**Density of Ta (bcc) as a function of biaxial strain in the (111) plane**

The question is which biaxial strain in the (111) plane brings the density of Ta (bcc) to 16.578 g/cm³, with a tolerance of 0.010 g/cm³. It is answered with PET-MAD-S 1.6 calculations in UPET 0.3.1. The available settings are limited to -0.5, 0, +0.5 and +1 %.

Starting at -0.5 %, the result is 16.655 g/cm³. So far the result is too high. It is known that stretching a crystal usually lowers its density. This points to 0 % as the next setting, and it gives 16.575 g/cm³.

With this result the target of 16.578 g/cm³ is met within the tolerance, after two runs in total. An interpolation between the runs puts the exact value of 16.578 g/cm³ at about -0.019 %.